## Which biaxial strain in the (0001) plane puts the in-plane stress of Sb (R-3m) where I want it

Goal: an in-plane stress of −2.033 GPa for Sb (R-3m), within 0.200 GPa, by tuning the biaxial strain in the (0001) plane. Calculations: PBEsol in VASP. My runs have to be done at one of -2.4, -1.2, +1.2 and +2.4 %.

Run 1 at +1.2 %: 1.150 GPa.

So far the result is too high. I know that more stretching needs more tensile stress, so the next setting to try was −2.4 %. It gave −1.974 GPa.

Good enough: the result is within tolerance, and I made two runs in total.